Among 11 crystals of space group P4/mmm that contain ruthenium, a crystal is sought whose elastic constant C13 equals 198.1 GPa to within 3.0 GPa. Candidates are calculated one after the other with PBE in VASP 6.6.1. The table below gives, for each candidate, the formation energy from earlier calculations.

\begin{tabular}{lr}
\hline
candidate & formation energy (eV/atom) \\
\hline
NiRuSi4 & -0.35 \\
NiRuSi2 & -0.45 \\
TaCu2Ru & -0.02 \\
Hf2NiRu & -0.59 \\
Al2RhRu & -0.89 \\
CoRu2Mo & 0.00 \\
CoRuSi2 & -0.50 \\
Al2CuRu & -0.51 \\
VRuSi2 & -0.40 \\
ZrRuSi2 & -0.40 \\
TaAlRu2 & -0.66 \\
\hline
\end{tabular}

Within crystals of space group P4/mmm that contain ruthenium, earlier results show a higher elastic constant C13 mostly accompanying a higher formation energy, which guides the selection. The first crystal calculated is VRuSi2, with the result 149.0 GPa. This is too low, so a crystal with a higher formation energy is taken next: TaCu2Ru, whose formation energy is −0.02 eV/atom. It gives 158.7 GPa. As the value falls short of the target, the next candidate is chosen with a higher formation energy. This is CoRu2Mo (0.00 eV/atom), which yields 223.2 GPa. After three runs, no crystal satisfying the criterion has been found. The results obtained and the rule that directed the search indicate a formation energy in the range from −0.02 eV/atom to 0.00 eV/atom for the wanted crystal. No candidate that has not yet been tried lies in this range. The nearest value recorded is 223.2 GPa, for CoRu2Mo.